The task is to find the share of Cd replaced by Zn at which the density of Cd5HgS6 (Pm) reaches 4.81 g/cm³, within 0.02 g/cm³. We answer it with Stillinger-Weber calculations in LAMMPS. Calculations are available only at 0, 20, 60, 80 and 100 %, so the answer has to be chosen from among these settings.

At 0 %, the first run gives a value of 5.31 g/cm³. We started at one end of the available settings, and the value there is too high. Only the settings on the opposite side can help, so the next run uses 20 % and yields 5.24 g/cm³. We are closer but not yet there, so the next run goes further, to 60 %, and gives 5.07 g/cm³. The value moved the right way but not far enough. A run further on, at 80 %, gives 4.94 g/cm³. The direction was right, but the step was too small. Going on to 100 % yields 4.82 g/cm³. At 100 % we obtain 4.82 g/cm³, close enough to 4.81 g/cm³, so the search is complete after five runs.